At which share of Al replaced by Sb does AlRu (CsCl type) have a lattice parameter a of 3.011 Å, to within 0.003 Å? We address this with r2SCAN calculations in VASP 6.6.1. Calculations could be carried out at 0, 6.25, 12.5 and 25 % and at no other settings.

The starting point is 6.25 %. It gives 2.997 Å. This undershoots the target. To learn which way to move, we try 25 %. The result is 3.037 Å.

A linear estimate from the last two points puts the target near 12.8 %. We run at 12.5 %, the closest setting available. The result is 3.010 Å. The tolerance is met, and the search stops after three runs.